The aim is a uniaxial stress of −11.0 GPa for GeB12C2 (Cm), within 1.0 GPa. The strain along [001] under uniaxial stress required is searched for with PET-MAD-S 1.6 in UPET 0.3.1. No settings other than -2.4, -1.2, +1.2 and +2.4 % were considered in the runs.

A first run at +1.2 % gives 5.7 GPa. So far the value is too high. −1.2 % is tried next, since more stretching needs more tensile stress. It gives −5.1 GPa.

A linear estimate from the last two runs places the target at about −2.5 %, so the nearest available setting, −2.4 %, is used. It gives −10.4 GPa. This result lies within the tolerance, so no further runs are made.